Finding the biaxial strain in the (010) plane at which WMo3Se8 (Pmm2) reaches a given band gap

The task is to determine at which biaxial strain in the (010) plane the band gap of WMo3Se8 (Pmm2) comes to 0.927 eV within 0.010 eV. Each run is an optB88-vdW calculation in CP2K. Runs are available only at -1.5, -0.75, 0, +0.75 and +1.5 %, and no intermediate settings may be used.

We begin at 0 % and obtain 0.902 eV. We are below the target and do not yet know the direction to move in, so we calculate at +1.5 % as well and get 0.769 eV. Since the value moved away from the target, we go to −1.5 % on the other side instead and find 0.963 eV. The straight line through the two latest runs meets the target at about −0.94 %. Taking the nearest available setting, −0.75 %, we find 0.930 eV. Since this is close enough to the target of 0.927 eV, no further runs are needed.